# Finding the pressure that gives Ca2N (R-3m) the wanted volume per atom

We want to find the pressure at which Ca2N (R-3m) has a volume per atom of 23.18 Å³, within 0.10 Å³. The runs are done with PBE in VASP. Keep in mind that calculations are available only at 0, 1.5, 3 and 4.5 GPa, so the answer has to be one of these settings.

Starting at 0 GPa, we find 24.14 Å³. So far the result is too high. Recall that pressure lowers the volume per atom. Following that, we try 3 GPa next and obtain 22.31 Å³. Drawing a straight line through the last two results, we expect the target at about 1.6 GPa. The nearest setting we can use is 1.5 GPa, and it gives 23.13 Å³. The target is met within the tolerance, and the search is complete.